We look for a minimum direct gap of 3.3 eV, within 0.1 eV, among 10 crystals that contain aluminium. The minimum direct gap is calculated with mBJ in VASP 6.6.1, one candidate at a time. Before these calculations, the structures had been relaxed with PBE. Each candidate comes with a known mean atomic mass, listed here:

| candidate | structure | mean atomic mass (u) |
|---|---|---|
| ScAlIn2N4 | I-42m | 44.7 |
| NbAlO4 | P-4m2 | 30.6 |
| Al2Au2TeSe3 | C2 | 101.6 |
| AlGa2InP4 | Pm | 50.6 |
| Sc3AlO6 | Cm | 25.8 |
| YAlIn2N4 | I-42m | 50.2 |
| ScAl4GaN6 | Cm | 25.6 |
| ScAl2GaO6 | R3 | 26.5 |
| Al2Ga2SnO8 | C2/m | 33.9 |
| La2ScAlO6 | P4/mmm | 44.6 |

Among crystals that contain aluminium, a higher mean atomic mass mostly goes with a smaller minimum direct gap, according to earlier results. That helps us pick the next candidate. First candidate: Sc3AlO6. Its minimum direct gap is 5.0 eV. We are above the target. So we look for a higher mean atomic mass. AlGa2InP4, at 50.6 u, gives 2.0 eV. Using a straight line through the last two results, we aim for a mean atomic mass near 39.9 u. The best match left is La2ScAlO6, at 44.6 u. It gives 3.3 eV. It meets the target within the tolerance. We have found our crystal.